At which biaxial strain in the (010) plane does VW2CN2 (Cm) have a strain normal to the plane of 1.741 %, within 0.200 %? The calculations below, done with PBEsol in VASP 6.6.1, answer this. Runs are possible only at -3, -1.5, +1.5 and +3 %.

The first setting is +3 %. The result is −1.408 %. The value so far is too low. Since a crystal that is stretched in a plane usually gets thinner across it, the next run was −1.5 %, which gave 0.852 %. From a straight line through the last two points, the target falls at about −3.3 %. At −3 %, the nearest setting, the result is 1.825 %. That is within the tolerance of the target, so the search ends here.